Using revPBE+D3(BJ) in GPAW, we calculate the minimum direct gap of 10 crystals of two elements one by one until one reaches 7.40 eV, within 0.20 eV. All structures were first relaxed with PBE. Only then were the listed properties calculated, with a different method.

Each candidate's mean atomic mass is known from the start and appears in the following table.

| candidate | mean atomic mass (u) |
|---|---|
| ZnS (P6_3mc) | 48.72 |
| GaN (wurtzite) | 41.87 |
| AlSb (zinc blende) | 74.37 |
| BeS (wurtzite) | 20.54 |
| BeSe (wurtzite) | 43.99 |
| BSb (zinc blende) | 66.28 |
| BeO (wurtzite) | 12.51 |
| InP (wurtzite) | 72.90 |
| Cu2O (Pn-3m) | 47.70 |
| Na2O (Pn-3m) | 20.66 |

To choose among the candidates, we use what earlier results for crystals of two elements show: a higher mean atomic mass mostly comes with a smaller minimum direct gap.

First calculated is Na2O, and the result is 0.75 eV.

The value is too low. A lower mean atomic mass should help, so BeO (12.51 u) is next. Its result is 7.40 eV.

The search ends with this crystal, after two runs.